This entry searches 14 films that contain palladium for one whose maximum atomic spin moment is 3.12 μB to within 0.10 μB. Candidates are calculated one after another with PBE, using Quantum ESPRESSO 7.5. The table below lists the density of states near the Fermi level for each candidate, taken from earlier calculations.

```
candidate      crystal structure                     film  DOS within 0.2 eV of the Fermi level (states/eV per atom)
Co6Pd(100)                  C2/m                   12.6 Å                                                      1.120
MnFeNiPd(100)               Ama2                    8.6 Å                                                      0.779
CoNi3Pd2(010)               Amm2                    7.5 Å                                                      1.479
Co4Pd(010)                  Immm                    7.1 Å                                                      1.223
CoPd(001)                  Fd-3m                    7.5 Å                                                      1.275
Ni3Pd2(110)               I4/mmm                    7.6 Å                                                      1.732
NiPdIr(0001)                   –  13 Å, Pd at the surface                                                      1.467
NiAg2Pd(110)                Pmmm                    4.6 Å                                                      1.077
NiPd(11-20)                 R-3m                    4.0 Å                                                      1.852
Ni3Pd(111)                     –   8 Å, Ni at the surface                                                      1.816
Ni3PdPt(100)                   –   8 Å, Pd at the surface                                                      1.639
CoNiPd(100)                 I4mm                    3.9 Å                                                      1.355
FeCoPd(100)                 I4mm                    4.3 Å                                                      0.936
MnCoNiPd(110)               Pmm2                    4.3 Å                                                      1.088
```

Earlier results for films that contain palladium point to a tendency for the maximum atomic spin moment to be smaller when the density of states near the Fermi level is higher, and the search makes use of this. First to be calculated is NiPd(11-20), which comes out at 0.95 μB. As the result is too low, the search moves to a lower density of states near the Fermi level and takes Co6Pd(100) (1.120 states/eV per atom), which comes out at 1.96 μB. That is too low, so a crystal with a lower density of states near the Fermi level is chosen next: MnFeNiPd(100), whose density of states near the Fermi level is 0.779 states/eV per atom. It gives 3.76 μB. By a linear estimate from the last two results, the target corresponds to a density of states near the Fermi level near 0.900 states/eV per atom. The closest remaining candidate is FeCoPd(100) (0.936 states/eV per atom), which yields 2.96 μB. After four runs, the closest result remains that of FeCoPd(100), at 2.96 μB. The search rule and the values obtained so far indicate that the wanted crystal has a density of states near the Fermi level between 0.779 states/eV per atom and 0.936 states/eV per atom, and as no untried candidate lies in that range, the search ends without a match.